**Finding the biaxial strain in the (010) plane that gives Li2AlGaO4 (C2/m) a target minimum direct gap**

Calculations with HSE06@PBE in GPAW 26.7.0 are used to find out at which biaxial strain in the (010) plane the minimum direct gap of Li2AlGaO4 (C2/m) equals 6.330 eV, to within 0.030 eV. The calculations start from structures that were relaxed earlier with PBEsol. Calculations are possible at -3, -1.5, 0, +1.5 and +3 %. Settings in between these values are not covered.

The first run, at 0 %, gives 6.819 eV. The result lies above the target. With only one run, the direction is not yet known, so the next run is placed at +1.5 %. It gives 6.593 eV.

A linear estimate from the last two results places the target near +3.2 %. The next run is therefore at +3 %, the closest setting available, and it gives 6.322 eV. With this result inside the tolerance, the workflow stops, having used three runs in total.